This search looks for a crystal among 11 crystals that contain niobium whose formation energy comes to -0.75 eV/atom, to within 0.09 eV/atom. Each is calculated in turn with SCAN in VASP 6.6.1.

For each candidate, volume per atom is already known from earlier calculations:

| candidate | structure | volume per atom (Å³) |
|---|---|---|
| NbAg3Se4 | P-43m | 28.971 |
| Nb5VN6 | P-6 | 11.041 |
| NbCu3Se4 | P-43m | 22.273 |
| Nb2Mo3 | C2/m | 16.373 |
| NbAl5Rh4 | P4/mmm | 13.662 |
| Nb3Sn | Pm-3n | 18.451 |
| Hf3Nb2Se10 | I4/mmm | 22.351 |
| Ba2TiNbO6 | Fm-3m | 13.367 |
| TaNbN2 | Imm2 | 10.856 |
| BaNbAsO6 | P312 | 14.808 |
| NbCrCN | R3m | 10.038 |

The choice follows a trend seen before in crystals that contain niobium. A larger volume per atom there mostly means a higher formation energy.

Starting with BaNbAsO6, the formation energy comes out as -2.46 eV/atom. This lies below the target. A crystal with a larger volume per atom is tried next: Hf3Nb2Se10, at 22.351 Å³. The result is -0.74 eV/atom. Match found after two runs: this is the crystal that was sought.